The question is which of 11 crystals of space group R3m has a mean nearest-neighbour distance of 2.26 Å, within 0.03 Å. The mean nearest-neighbour distance is calculated for one candidate at a time with PBE in Quantum ESPRESSO. The table below gives the mean atomic mass of each candidate, which is already available.

```
candidate     mean atomic mass (u)
TiSiO4                        23.3
Ca2TiSnO6                     34.3
Ti3VWC5                       43.8
CdHgAsI                      128.7
Al2In3Sb3As2                  91.4
KLiICl                        52.1
HfTiBN                        62.8
MgZnS2                        38.5
SiPb3                        162.4
Ti2NbN2                       43.3
Zr4HfCN4                      61.1
```

In earlier results for crystals of space group R3m, those with a higher mean atomic mass have mostly had a larger mean nearest-neighbour distance as well, and this guides the choice here.

1. The search begins with Ti3VWC5, for which the mean nearest-neighbour distance is 2.14 Å.
2. As the result lies below the target, the search continues with Zr4HfCN4, where the mean atomic mass is higher at 61.1 u, and obtains 2.28 Å.

That matches the target of 2.26 Å, and the search ends after two runs.